The aim here is a band gap of 5.747 eV for La2O3 (P-3m1), to within 0.006 eV, by adjusting the strain along [0001] under uniaxial stress. Each trial is a calculation with HSE06@PBE in GPAW. Before these calculations, each structure was relaxed with another method, PBE. It helps to keep in mind that the calculations cover just -2, -1, 0 and +1 %, and nothing beyond these settings.

We begin at 0 %, which gives 5.786 eV.

That is too high, and a single run does not show which way to move, so a second run is made at +1 %. It gives 5.817 eV.

The last two points, joined by a straight line, suggest about -1.3 %. So the next run is at -1 %, the nearest setting, with a result of 5.747 eV.

This result is within the tolerance, which brings the search to an end.

A summary of all these runs, in the order in which they were made, is given in the table.

| strain (%) | band gap (eV) |
|---|---|
| 0 | 5.786 |
| 1 | 5.817 |
| -1 | 5.747 |